Searching among crystals of space group I4_1/amd that contain oxygen for a target maximum zone-centre phonon frequency without LO shift

The search covers 12 crystals of space group I4_1/amd that contain oxygen, looking for a maximum zone-centre phonon frequency without LO shift of 918 cm⁻¹ within 10 cm⁻¹. I calculated the maximum zone-centre phonon frequency without LO shift for one candidate at a time, with r2SCAN in the unnamed plane-wave code.

We already have the volume per atom of each candidate from previous calculations. They are:

| candidate | volume per atom (Å³) |
|---|---|
| LuVO4 | 12.747 |
| ZrO2 | 14.359 |
| ScVO4 | 11.717 |
| TiO2 | 11.398 |
| ZrSiO4 | 10.948 |
| ZnCu2O4 | 10.920 |
| HfO2 | 14.009 |
| PaYO4 | 12.859 |
| LaAsO4 | 14.982 |
| BaAg2O2 | 18.540 |
| NbBO4 | 8.876 |
| YVO4 | 13.306 |

Among crystals of space group I4_1/amd that contain oxygen, a larger volume per atom has mostly gone with a lower maximum zone-centre phonon frequency without LO shift in earlier results. I used that to guide the choice. For the first run I took LaAsO4, and the result is 854 cm⁻¹. The result is below the target. I therefore moved to a crystal with a smaller volume per atom, namely ZrO2 (14.359 Å³), which gives 617 cm⁻¹. The rule of thumb did not hold for ZrO2, whose value moved away from the target. The volume per atom is only part of the picture, and the search goes on. Since the value falls short, the next candidate is ZrSiO4, whose volume per atom of 10.948 Å³ is smaller. The result is 1012 cm⁻¹. A linear estimate from the last two runs gives a volume per atom of roughly 11.760 Å³. The nearest crystal still available is ScVO4 (11.717 Å³), with a result of 939 cm⁻¹. The result is above the target. I therefore moved to a crystal with a larger volume per atom, namely LuVO4 (12.747 Å³), which gives 922 cm⁻¹. That is close enough to 918 cm⁻¹, so the search stops with this crystal.